Which strain along [001] under uniaxial stress gives MnFeNi6 (P4/mmm) the wanted mean nearest-neighbour distance?

The question here is at which strain along [001] under uniaxial stress the mean nearest-neighbour distance of MnFeNi6 (P4/mmm) reaches 2.4891 Å, within 0.0010 Å. Calculations with MACE-MPA-0 in MACE answer it. Since the calculations can only be done at 0, +1.2, +2.4 and +3.6 %, the question really comes down to which of these settings gets closest.

At 0 %, the starting point, the result is 2.4970 Å.

Starting at an extreme setting has a useful consequence here: the value was too high, so every remaining candidate lies on the same side. The next run used +2.4 % and returned 2.4805 Å.

Drawing a straight line through the last two results puts the target at roughly +1.1 %. The closest setting I could use is +1.2 %, and it gives 2.4888 Å.

This result is within the tolerance, which ends the search.